Among 10 films that contain titanium, I looked for one with a work function of 4.138 eV, within 0.050 eV, calculating the work function with LDA in CP2K for one candidate at a time.

From earlier calculations, the mean nearest-neighbour distance of every candidate is already known. The values are as follows.

| candidate | crystal structure | film | mean nearest-neighbour distance (Å) |
|---|---|---|---|
| TiN(001) | rock salt | 10.5 Å | 2.04 |
| TiGe2(010) | Fddd | 10.7 Å | 2.57 |
| TiVSi4(110) | F222 | 4.0 Å | 2.47 |
| TiSiGe(001) | C2/c | 4.4 Å | 2.49 |
| ScTiN2(010) | Pmmn | 6.6 Å | 2.08 |
| TiAl2(001) | I4_1/amd | 12.0 Å | 2.68 |
| Ti4CN3(010) | C2/m | 6.0 Å | 1.98 |
| ZrTiSi3Ge(100) | C2 | 4.3 Å | 2.47 |
| Ti4CN(100) | I-4m2 | 4.2 Å | 2.04 |
| ZrTiSi2(100) | Pmn2_1 | 5.6 Å | 2.46 |

The search was guided by a trend seen in earlier results for films that contain titanium, namely that a larger mean nearest-neighbour distance mostly comes with a larger work function.

The first calculation, for TiVSi4(110), gave 4.231 eV. As the value was too high, I moved to ZrTiSi2(100), whose mean nearest-neighbour distance of 2.46 Å is smaller. It gave 4.147 eV. This crystal is therefore the one sought, found after two runs.